At which pressure does the lattice parameter c of Li8HfO6 (R-3) come to 14.9113 Å, within 0.0200 Å? Calculations with PET-MAD-S 1.6 in UPET 0.3.1 are used to answer this. Runs can be performed at 0, 3, 6, 9 and 12 GPa, and at no other setting.

A first calculation at 6 GPa gives 15.1052 Å. It is known that pressure usually shortens the lattice parameters. As the value was too high, the search moved to 12 GPa, and the result was 14.9028 Å. This meets the target within the tolerance. In total, two runs were needed.